Search for the biaxial strain in the (100) plane that gives Lu2FeCoC2 (Pmmm) the wanted maximum atomic spin moment

Calculations with PBEsol (unnamed code) were used to establish which biaxial strain in the (100) plane brings the maximum atomic spin moment of Lu2FeCoC2 (Pmmm) to 1.277 μB, with a tolerance of 0.010 μB. Runs are restricted to -1.2, 0, +1.2 and +2.4 %.

A value of 1.075 μB is obtained in the first run, at 0 %.

To see which way to move from a value that is too low, the setting is changed to +1.2 %, where the result is 1.164 μB.

From a straight line through the two most recent results, the target should be met at roughly +2.7 %. At +2.4 %, the nearest available setting, the result is 1.271 μB.

This lies within the tolerance, so the search ends here.